**Matching a target transverse speed of sound within a set of crystals that contain tellurium**

Among 12 crystals that contain tellurium, the goal is a transverse speed of sound of 1.50 km/s, within 0.04 km/s. Candidates are calculated individually with MACE-MPA-0 using MACE.

Here is the mean nearest-neighbour distance for each candidate, taken from earlier calculations:

```
candidate     structure  mean nearest-neighbour distance (Å)
FeTeS            P2_1/c                               2.3680
CsRbCa2Y2Te6       C2/m                               3.1423
LaInTeO             R3m                               2.6711
LaCrTeO6          P-31m                               2.0315
Ge3Sn2Te4Se         R3m                               2.8965
Mg2ZnHgTe4        I-42m                               2.7540
Zn4TeSeS2         P-42m                               2.4440
LaYCu2Te2O2        P4mm                               2.4869
Cu4TeSe5           I4/m                               2.5791
Mg4TeS3            Amm2                               2.5224
Cd6TeSe4S          P3m1                               2.6868
Mg2Hg3Te5          Imm2                               2.8433
```

Among crystals that contain tellurium, the earlier results show a trend: a larger mean nearest-neighbour distance mostly comes with a lower transverse speed of sound. This tells us where to look.

The first candidate is Mg4TeS3, with a transverse speed of sound of 2.36 km/s. Too high, so the next choice is Ge3Sn2Te4Se, whose mean nearest-neighbour distance is larger at 2.8965 Å. The result is 1.46 km/s. That is within tolerance, so this crystal is the answer to the search.